We want the strain along [001] under uniaxial stress at which the uniaxial stress of NiB (Cmcm) comes to 4.16 GPa, give or take 0.40 GPa. Calculations with PBEsol in the unnamed plane-wave code should tell us. The settings available for runs are -1.5, -0.75, +0.75 and +1.5 %, and only those.

Our first run is at +0.75 %. It comes out at 2.09 GPa.

So far the result is too low. We know that more stretching needs more tensile stress, so that points to +1.5 % as the next setting. It gives 4.10 GPa.

That is inside the tolerance, so the search stops here after two runs.